# Selecting from crystals that contain lead by volume per atom

The aim is to find which of 15 crystals that contain lead has a volume per atom of 14.2 Å³, to within 1.0 Å³. The volume per atom is calculated for one candidate at a time with PBEsol in VASP.

The candidates are listed below with their mean atomic mass, which is already known.

| candidate | structure | mean atomic mass (u) |
|---|---|---|
| LaPd2Pb | P4/mmm | 139.74 |
| Si6SnPb | R3m | 61.80 |
| Fe2RuPb | Heusler | 104.99 |
| FeGePb | Ima2 | 111.89 |
| Ba2Ti3PbO9 | Cmm2 | 51.30 |
| Al3GaPb2O8 | P1 | 49.50 |
| Cs4Pb4Br11Cl | Pm | 113.74 |
| GeSnPb3 | R3m | 162.59 |
| GePb3C2 | Imm2 | 119.71 |
| Co2NiPbO4 | P2/m | 55.97 |
| BaTi2PbS6 | P4/mmm | 63.26 |
| Cs3SnPb2I9 | P-3m1 | 138.26 |
| SiGe2PbO8 | Cmmm | 42.38 |
| NbGaPb2O6 | P4/mmm | 67.30 |
| Ca3PbS4 | Pm-3m | 56.96 |

Earlier results for crystals that contain lead show that those with a higher mean atomic mass mostly have a larger volume per atom, which guides the choice of candidate.

The search starts with Si6SnPb, which gives 23.6 Å³. This is too high, so a crystal with a lower mean atomic mass is tried next: SiGe2PbO8, whose mean atomic mass is 42.38 u. It gives 10.1 Å³. The last two results, joined by a straight line, reach the target at a mean atomic mass of approximately 48.28 u. The next candidate is therefore Al3GaPb2O8 (49.50 u), giving 14.4 Å³. This crystal is therefore the one that was looked for, and no further candidates need checking.